**Finding a crystal with a given ionisation energy among films that contain aluminium**

Which of 11 films that contain aluminium has an ionisation energy of 5.725 eV, within 0.030 eV? We calculate the ionisation energy one candidate at a time with PBE+D3(BJ) in GPAW. Before these calculations, the crystal structures were relaxed with PBEsol.

The table below lists the band gap for each candidate, as known from earlier calculations.

| candidate | crystal structure | film | band gap (eV) |
|---|---|---|---|
| AlGa2BAs4(11-20) | P3m1 | 9.6 Å | 0.9 |
| AlIn2P3(010) | Imm2 | 12.2 Å | 1.3 |
| AlN(110) | rock salt | 8.6 Å | 1.1 |
| AlInP2(11-20) | R3m | 6.0 Å | 0.6 |
| Al2PN(11-20) | R3m | 3.4 Å | 2.8 |
| AlGaInP3(010) | Imm2 | 9.9 Å | 0.9 |
| AlInSbAs(11-20) | R3m | 8.6 Å | 0.9 |
| Al3GaP4(010) | Cm | 7.7 Å | 1.9 |
| Al2GaAs2P(11-20) | P3m1 | 4.0 Å | 1.9 |
| AlGa2P2N(11-20) | P3m1 | 7.3 Å | 1.4 |
| Li3AlGa2O6(010) | C2/m | 13.0 Å | 2.8 |

For films that contain aluminium, earlier results mostly pair a larger band gap with a higher ionisation energy. Candidates are picked with this in mind.

Starting from AlInSbAs(11-20), the calculated ionisation energy is 4.904 eV. The value lies below the target. Next is Al2PN(11-20), whose band gap of 2.8 eV is larger, and it gives 5.740 eV. Here the search ends, since this is the crystal that was looked for.